Searching crystals of two elements for a wanted bulk modulus

The aim is to find, among 11 crystals of two elements, one with a bulk modulus of 113.32 GPa, within 8.00 GPa. We calculate the bulk modulus for one candidate at a time with PET-OMat-S in UPET 0.3.1.

Earlier calculations give the volume per atom of each candidate, listed below.

| candidate | structure | volume per atom (Å³) |
|---|---|---|
| Ag3Rh | P-6m2 | 16.7 |
| Al6In | C2/m | 18.2 |
| RuW | Pmma | 15.0 |
| Al3Co | Cu3Au type | 13.6 |
| FeRh | CsCl type | 13.5 |
| Cr7W6 | R-3m | 13.8 |
| Cd7Pb | P4/mmm | 24.4 |
| LiCl | rock salt | 17.0 |
| InAu | P4/mmm | 21.4 |
| V2W | I4/mmm | 14.3 |
| Al2Ru | Pnma | 14.1 |

Earlier results for crystals of two elements show that those with a larger volume per atom mostly have a lower bulk modulus. This helps decide which candidate to try next.

The first candidate is RuW, with a bulk modulus of 281.78 GPa. That is too high, so next comes a crystal with a larger volume per atom: InAu, at 21.4 Å³. It gives 64.69 GPa. That is too low, so next comes a crystal with a smaller volume per atom: LiCl, at 17.0 Å³. It gives 32.09 GPa. That went the wrong way: LiCl is further from the target, which shows that the volume per atom doesn't decide everything. We carry on. Since that is too low, we pick Ag3Rh, whose volume per atom is smaller at 16.7 Å³. Its result is 116.93 GPa. This crystal is the one we were after, and the search ends.